Matching a required change in volume per atom within a set of point defects in crystals that contain aluminium

Using GFN1-xTB in tblite 0.8.0, the change in volume per atom is calculated for one candidate after another, in order to find which of 9 point defects in crystals that contain aluminium reaches 1.23 % within 0.10 %.

The distance to the site's neighbours of each candidate is known from earlier calculations and is listed below.

| candidate | crystal structure | defect | mean distance to neighbours (Å) |
|---|---|---|---|
| AlGaInP3 | Imm2 | Sb-doped, cell of 30 atoms | 2.683 |
| Al5GaAs3P3 | Cm | Se-doped, cell of 24 atoms | 2.550 |
| AlGa5As5P | P3m1 | 6.67% Te | 2.708 |
| Al2Ga2InAs5 | R3m | 16.7% Sn | 2.684 |
| AlGa5As6 | Cm | 20% Sn | 2.714 |
| GaAlAs2 | R3m | Sb-doped, cell of 28 atoms | 2.625 |
| Al3Ga2InAs3P3 | Cm | S-doped, cell of 36 atoms | 2.509 |
| Al3GaAs2P2 | Pm | Pb-doped, cell of 32 atoms | 2.744 |
| Al5Ga2As7 | C2 | Zn-doped, cell of 28 atoms | 2.547 |

Earlier results for point defects in crystals that contain aluminium show that those with a larger distance to the site's neighbours mostly have a larger change in volume per atom. This guides the choice of candidates.

The search begins with Pb-doped Al3GaAs2P2. Its change in volume per atom is calculated to be 2.62 %. To lower the result, the search moves to a smaller distance to the site's neighbours: Sb-doped AlGaInP3, with 2.683 Å, gives 0.91 %. A straight line through the last two results puts the target at a distance to the site's neighbours of about 2.694 Å. Of the crystals left, Al2Ga2InAs5 with 16.7% Sn comes nearest, with 2.684 Å. It gives 0.63 %. Against the rule of thumb, the result for Al2Ga2InAs5 with 16.7% Sn lies further from the target. Evidently the distance to the site's neighbours does not account for everything, and the search goes on. As the value falls short of the target, the next candidate should have a larger distance to the site's neighbours. This is AlGa5As6 with 20% Sn, at 2.714 Å, which gives 1.20 %. The result matches the target of 1.23 % within the tolerance, so this crystal is the one looked for, found after four runs.